Calculations with PBE+D3(BJ) in VASP 6.6.1 are used to determine the pressure at which ZnS (R3m) has a density of 4.36 g/cm³, within 0.03 g/cm³. Calculations are available only at 0, 3, 6 and 12 GPa, so the question can be answered only for these settings.

At 0 GPa, the initial calculation yields 4.16 g/cm³.

Given that pressure raises the density, and that the present value is too low, the setting 6 GPa follows. Its result is 4.45 g/cm³.

Drawing a straight line through the two most recent results puts the target near 4.1 GPa. The closest setting that can be used, 3 GPa, yields 4.31 g/cm³.

The target 4.36 g/cm³ falls between the results for 3 GPa and 6 GPa, which are adjacent settings. Both miss the tolerance. Closest: 3 GPa, at 4.31 g/cm³. A straight line between the two results crosses the target near 4.1 GPa.